The task is to find, among 12 crystals of space group I4/mmm, a crystal with a maximum zone-centre phonon frequency without LO shift of 253.7 cm⁻¹, give or take 20.0 cm⁻¹. Calculations with PBE, carried out in VASP, are made for one candidate after another. Each candidate's mean atomic mass, known beforehand, appears in the table that follows.

| candidate | mean atomic mass (u) |
|---|---|
| CuPdSn | 96.2 |
| Zr5CN4 | 52.4 |
| Sc4AlN5 | 27.7 |
| Cs2PdI6 | 126.0 |
| Sc2SeO2 | 40.2 |
| Ni3Os | 91.6 |
| Cd2SiO4 | 45.3 |
| FeCo2 | 57.9 |
| ZrHf4C5 | 86.5 |
| Pd2Pt | 136.0 |
| YSc2N3 | 36.8 |
| TiTaAl2 | 70.7 |

In earlier results for crystals of space group I4/mmm, a higher mean atomic mass has mostly been accompanied by a lower maximum zone-centre phonon frequency without LO shift. We use this trend to decide which of the candidates to examine. The first candidate is Sc4AlN5, and its maximum zone-centre phonon frequency without LO shift comes out as 747.5 cm⁻¹. That result is too high, so a crystal with a higher mean atomic mass comes next: CuPdSn, whose mean atomic mass is 96.2 u. It gives 191.7 cm⁻¹. Drawing a straight line through the two latest results, we expect the target near a mean atomic mass of 88.6 u. The closest remaining candidate is ZrHf4C5 (86.5 u), which yields 598.1 cm⁻¹. If the last two results are joined by a straight line, the target falls at a mean atomic mass of about 94.7 u. The nearest candidate still available is Ni3Os, at 91.6 u, with a result of 265.8 cm⁻¹. This crystal is therefore the one the search was looking for.